Out of 10 crystals that contain selenium, we want the one with a longitudinal speed of sound of 3.026 km/s, within 0.040 km/s. Candidates are calculated in turn with PET-OMat-S, using UPET 0.3.1. Listed below is the known mean atomic mass for each of the candidates.

| candidate | mean atomic mass (u) |
|---|---|
| Mg2Cd2Te2SeS (Pmm2) | 79.96 |
| CaY2Se4 (P2/m) | 76.25 |
| MnCd4Te4Se (R3m) | 109.39 |
| Cd6Te3SeS2 (P31m) | 100.03 |
| Pt4GeSe5 (R-3m) | 124.78 |
| Cd4HgTe4Se (R3m) | 123.96 |
| TaSe4 (P4/mcc) | 99.37 |
| Cd2HgTeSeS (C2) | 110.67 |
| Ta4Se3SN4 (I4mm) | 87.40 |
| ZnCuAgSnSe4 (C2) | 83.92 |

The choice follows a trend seen for crystals that contain selenium. Earlier results show that a higher mean atomic mass mostly comes with a lower longitudinal speed of sound.

1. First up is Cd2HgTeSeS, which gives 3.202 km/s.
2. That is too high, so the next pick has a higher mean atomic mass: Cd4HgTe4Se, at 123.96 u. It gives 3.030 km/s.

This is the crystal we were after, found after two runs.